# Finding the pressure at which Si4GeC5 (Cm) reaches a target lattice parameter c

The question addressed here is which pressure brings the lattice parameter c of Si4GeC5 (Cm) to 7.53 Å, to within 0.01 Å, and it is answered by a series of PBE calculations with VASP 6.6.1. The setup permits computations at 0, 4, 8 and 12 GPa, and no further settings are included in the series.

At 0 GPa, the starting point of the search, the result is 7.66 Å. As the current result is too high and pressure usually shortens the lattice parameters, the search continues on the side this indicates, with 8 GPa. That run gives 7.57 Å.

The linear estimate from the last two runs places the target at roughly 11.6 GPa, so the next run is made at 12 GPa, the nearest setting available. It gives 7.53 Å. The result therefore agrees with the target of 7.53 Å within the tolerance, and no further runs are needed.